Among 11 crystals of four elements, we are looking for a Debye temperature of 492 K, within 10 K, calculating one candidate after another with SevenNet-l3i5 in SevenNet 0.13.0. Earlier calculations already give the volume per atom of each candidate, listed below.

| candidate | volume per atom (Å³) |
|---|---|
| AlGa2InSe6 (Cm) | 26.654 |
| TaMnAlIr (F-43m) | 14.455 |
| LiGa2CuSe4 (I-4) | 23.189 |
| AlW3MoS8 (R3m) | 18.072 |
| Al2Ga3AsP4 (Imm2) | 21.277 |
| LiScTaS4 (P2/m) | 19.417 |
| Au2AsPO8 (C2) | 15.884 |
| LuYSi2O7 (C2/c) | 13.062 |
| KAlRu2O6 (Imm2) | 11.326 |
| Ti3Nb3Si2C4 (P3m1) | 12.659 |
| SrHfO2F2 (R3m) | 13.558 |

Earlier results for crystals of four elements show that those with a larger volume per atom mostly have a lower Debye temperature. We use this to guide the choice.

First up is LiGa2CuSe4, with a Debye temperature of 235 K.

The result is below the target, so the next pick has a smaller volume per atom. That is TaMnAlIr, with 14.455 Å³, and it gives 175 K.

Contrary to the rule of thumb, TaMnAlIr took us further from the target. Clearly the volume per atom doesn't decide everything, and the search goes on. Since we fell short, the next candidate is KAlRu2O6, whose volume per atom is smaller at 11.326 Å³. It comes out at 497 K.

This meets the target: KAlRu2O6 comes out at 497 K, after three runs.